Screening crystals that contain indium by their effective electron mass

Among 11 crystals that contain indium, one is sought whose effective electron mass is 0.33 mₑ within 0.02 mₑ. Calculations with LAK in VASP 6.6.1 are run on one candidate after another. The structures come from an earlier relaxation with r2SCAN. Here is the band gap of each candidate, from earlier calculations.

```json
[
  {"candidate": "AlInO3", "structure": "Imma", "band gap (eV)": 2.7},
  {"candidate": "AlIn3O6", "structure": "R-3", "band gap (eV)": 2.7},
  {"candidate": "Sc5InN6", "structure": "Cmmm", "band gap (eV)": 1.0},
  {"candidate": "InSnPS6", "structure": "R3", "band gap (eV)": 1.3},
  {"candidate": "GaInAs2", "structure": "Pmn2_1", "band gap (eV)": 0.8},
  {"candidate": "AlGa2InO6", "structure": "R3", "band gap (eV)": 3.7},
  {"candidate": "GaIn2AsP2", "structure": "Cm", "band gap (eV)": 1.3},
  {"candidate": "Sc4InN5", "structure": "I4/m", "band gap (eV)": 1.5},
  {"candidate": "In4GeP2Te", "structure": "I-42m", "band gap (eV)": 0.7},
  {"candidate": "Sc4InN5", "structure": "R-3m", "band gap (eV)": 1.1},
  {"candidate": "K3InCl6", "structure": "Fm-3m", "band gap (eV)": 4.6}
]
```

Earlier results for crystals that contain indium show that those with a larger band gap mostly have a larger effective electron mass. We use this to choose the next candidate.

We start with GaIn2AsP2 and get 0.10 mₑ.

That is too low, so next is a crystal with a larger band gap. This is AlInO3, at 2.7 eV, and it gives 0.32 mₑ.

This is the one. No further candidates are needed.